## Tuning the band gap of GaN (wurtzite) by adjusting the pressure

Our target is a band gap of 2.94 eV for GaN (wurtzite), within 0.07 eV, and the setting to vary is the pressure. Each run is a PBEsol calculation in the unnamed plane-wave code. The choice is limited, as the calculations can be carried out only at -2, -1, 0, 0.9, 1.8, 2.1, 4.2, 4.5, 9, 15, 18, 22.5, 30, 45 and 60 GPa.

Starting at 9 GPa, we obtain 2.16 eV. The value falls short of the target. With only one point, the direction is not yet clear, so we try 22.5 GPa next, which yields 2.51 eV.

On a straight line through the last two points, the target falls at about 39.09 GPa. The closest setting we can use is 45 GPa, and it yields 2.95 eV. The result is within the tolerance, so the search finishes after three runs.